**Finding the strain along [110] under uniaxial stress at which MnFePt6 (P4/mmm) reaches a target density**

To find the strain along [110] under uniaxial stress that gives MnFePt6 (P4/mmm) a density of 17.611 g/cm³ (within 0.005 g/cm³), I ran a series of PET-OMat-S calculations in UPET 0.3.1. The set of settings is fixed at 0, +0.5, +1 and +1.5 %, and runs outside that set are not possible.

The first calculation is at 0 % and yields 17.707 g/cm³.

Here it helps to recall that stretching a crystal usually lowers its density. The value is currently too high, so the next run uses +0.5 % and gives 17.675 g/cm³.

From a straight line through the two most recent results, the target should be at about +1.50 %. The run at +1.5 %, as close as possible to that, gives 17.614 g/cm³.

This result is close enough to 17.611 g/cm³, and the search ends after three runs.